NbO (Pm-3m): Young's modulus as a function of pressure

The aim was to find the pressure at which the Young's modulus of NbO (Pm-3m) reached 404 GPa, within 1 GPa. This was determined by calculations with PBEsol in VASP. Runs were possible only at the following settings: 0, 1.5, 3 and 6 GPa.

The first run, at 0 GPa, gave 392 GPa. Because the opening run sat at an extreme of the range and its result fell short of the target, the search continued from the one side left open. Setting 3 GPa was tried next and yielded 404 GPa. As this was within the tolerance, the search stopped at that point.